The density of states near the Fermi level of NbPSe (Immm) as a function of thickness of a film with (100) faces, and where it hits the target

We look for the thickness of a film with (100) faces that brings the density of states near the Fermi level of NbPSe (Immm) to 0.539 states/eV per atom, within 0.020 states/eV per atom, calculating each setting with PBEsol in Quantum ESPRESSO. The settings available for the runs are 3.4, 5.1, 6.9 and 8.6 Å, and no others.

First setting: 5.1 Å. Result: 0.684 states/eV per atom. That is too high. One run does not show which way to go, so a second run follows at 6.9 Å. It gives 0.606 states/eV per atom. The value moved toward the target without reaching it, so we continue to 8.6 Å and get 0.527 states/eV per atom. That result is close enough to the target of 0.539 states/eV per atom, and we stop after three runs.

Here is every run from the steps above, listed in the order we made them.

| thickness (Å) | DOS within 0.2 eV of the Fermi level (states/eV per atom) |
|---|---|
| 5.1 | 0.684 |
| 6.9 | 0.606 |
| 8.6 | 0.527 |